This part looks for the strain along [100] under uniaxial stress that gives SrCaRu2O6 (Imm2) a transverse strain of -0.23 %, within 0.04 %. All runs use PBEsol in Quantum ESPRESSO 7.5. The settings we can compute are limited to -1.5, -0.75, +0.75 and +1.5 %.

We start at -1.5 %, which gives 0.45 %. So far the result is too high. We know that a crystal that is stretched in one direction usually shrinks across it, and that points the search toward -0.75 %. The run with -0.75 % gave 0.23 %.

Following a straight line through the last two runs, the target falls at about +0.82 %. So the next run is at +0.75 %, the nearest available setting, giving -0.22 %. This is close enough to the target of -0.23 %, and the search ends after three runs.